### Locating the biaxial strain in the (0001) plane at which Ba3FeN3 (P6_3/m) reaches a target mean nearest-neighbour distance

At which biaxial strain in the (0001) plane does the mean nearest-neighbour distance of Ba3FeN3 (P6_3/m) reach 2.15 Å, within 0.01 Å? This is answered with MACE-MPA-0 calculations in MACE. The available settings are limited to -4.5, -3, -1.5 and 0 %.

The first run, at -1.5 %, gives 2.19 Å.
The last result was too high. Given that stretching a crystal usually moves its atoms apart, -3 % is chosen next. It yields 2.17 Å.
A straight line through the last two runs reaches the target at about -4.5 %. The nearest available setting, -4.5 %, gives 2.15 Å.
This meets the target of 2.15 Å within tolerance, so no further runs are needed.